Task: find the biaxial strain in the (100) plane that brings the mean nearest-neighbour distance of Ni4B3 (C2/c) to 1.987 Å. The result may deviate by 0.002 Å. We compute with vdW-DF-C09 in SIESTA. We can run the calculation at -2, -1, 0, +1 and +2 %, and at no other setting.

We start at 0 %. The result is 1.974 Å. The value so far is too low. We know that stretching a crystal usually moves its atoms apart. The next setting is therefore +1 %. It gives 1.986 Å. This matches the target of 1.987 Å within the tolerance. The search ends after two runs.